**Screening of films with (110) faces that contain tellurium by ionisation energy**

This section searches 9 films with (110) faces that contain tellurium for an ionisation energy of 3.986 eV, with a tolerance of 0.030 eV. Each candidate is calculated in turn with PBEsol using GPAW 26.7.0. The following table reports the mean nearest-neighbour distance of each candidate from earlier calculations.

\begin{tabular}{lrrr}
\hline
candidate & crystal structure & film & mean nearest-neighbour distance (Å) \\
\hline
Zn5Te2S3(110) & – & 10 Å, Te at the surface & 2.3237 \\
ZnTe(110) & zinc blende & 17.2 Å & 2.5985 \\
Ge2Sb2Te5(110) & P-1 & 10.1 Å & 2.7985 \\
ZrGeTe4(110) & Cmc2\_1 & 11.5 Å & 2.7192 \\
BaTe(110) & rock salt & 14.8 Å & 3.3936 \\
CaTe(110) & rock salt & 8.9 Å & 3.0520 \\
ZnCdTe2(110) & I-42d & 4.4 Å & 2.6055 \\
GeSnTeSe(110) & P4mm & 11.8 Å & 2.6711 \\
HgTe(110) & zinc blende & 11.5 Å & 2.7781 \\
\hline
\end{tabular}

Among films with (110) faces that contain tellurium, a larger mean nearest-neighbour distance mostly goes with a smaller value of ionisation energy, according to earlier results. The search makes use of this.

Starting with ZrGeTe4(110), the ionisation energy is found to be 4.757 eV.

To bring the value down, the next candidate is BaTe(110), with a larger mean nearest-neighbour distance of 3.3936 Å. Its result is 3.978 eV.

With this result the search for a crystal matching 3.986 eV is complete.